The question is at which pressure the mean nearest-neighbour distance of AlIn2As2P (Cm) reaches 2.4471 Å, within 0.0040 Å. I answered it with MACE-MPA-0+D3(BJ) calculations in MACE. Runs are restricted to the following settings: 0, 2, 4 and 8 GPa.

Starting at 0 GPa, the result is 2.4556 Å.

So far the value is too high. The next setting follows from the fact that pressure usually brings the atoms closer together, which points to 2 GPa. Its result is 2.4342 Å. Neither 0 GPa nor 2 GPa gets within the tolerance of the target value 2.4471 Å, although the target lies between their results and no setting lies between them. 0 GPa is nearer, at 2.4556 Å. Linear interpolation between the two gives about 0.8 GPa.